**Which of the crystals of space group P-6m2 has the wanted volume per atom**

Our goal is a volume per atom of 42.6 Å³, within 2.0 Å³, among 15 crystals of space group P-6m2. We run PBE in VASP on one candidate at a time.

The following table gives the known mean atomic mass for each candidate.

```
candidate   mean atomic mass (u)
Be2InN2Cl                  32.72
LaGaIn                    107.82
Ni2Pd2SiGe                 71.82
Ba6NaSc                   111.49
LuYSc2O6                   44.98
Cs6AsP                    112.92
Li2TaZnO4                  40.53
CoRhRu2                    91.00
HfTa6SiC4                 111.69
TiTaCu2                    88.98
WMoBr2N2                   77.94
Cu2SnBi                   113.70
Sr3Se2S                    75.48
TiCo6SiGe5                 60.98
Rb2HfCdTe4                121.53
```

Within crystals of space group P-6m2, earlier results link the two properties. Crystals with a higher mean atomic mass mostly have a larger volume per atom, and we pick the next candidate with this in mind.

The first candidate is LuYSc2O6, and its volume per atom comes out as 13.5 Å³.

That is too low, so we move to a crystal with a higher mean atomic mass: LaGaIn, at 107.82 u. It gives 27.0 Å³.

We are below the target. The next crystal, Rb2HfCdTe4, has a higher mean atomic mass (121.53 u) and gives 43.0 Å³.

This is the crystal we were looking for, so the search stops here.